Worked exercise: using PBEsol in VASP 6.6.1, determine the share of Ga replaced by Al for which the formation energy of Ga3InSb2As2 (Pm) equals −0.172 eV/atom to within 0.003 eV/atom. Only the settings 0, 33.3, 66.7 and 100 % can be computed. Intermediate values are not available.

At 100 % the calculation gives −0.210 eV/atom.

With the first run made at a limit of the range and its value too low, settings on only one side are left for consideration. 33.3 % is selected next. The result is −0.173 eV/atom. The value is now close enough to −0.172 eV/atom, and no further runs are needed.